For CrF6 (R-3), the question is which pressure brings the minimum direct gap to 3.08 eV, within 0.01 eV. This is answered by calculations with HSE06 in VASP 6.6.1. The crystal structures had been relaxed with r2SCAN+rVV10 before these calculations. Runs are limited to 0, 2, 4 and 6 GPa, and no intermediate settings are available.

The first run, at 2 GPa, gives 3.17 eV. This is too high, and a single run does not show which way to go, so a second run is made at 6 GPa. It gives 3.02 eV.

A straight line through the last two runs reaches the target at about 4.4 GPa. The nearest available setting is 4 GPa, which gives 3.08 eV. The target value is thus reached within the tolerance, and the search ends at this point.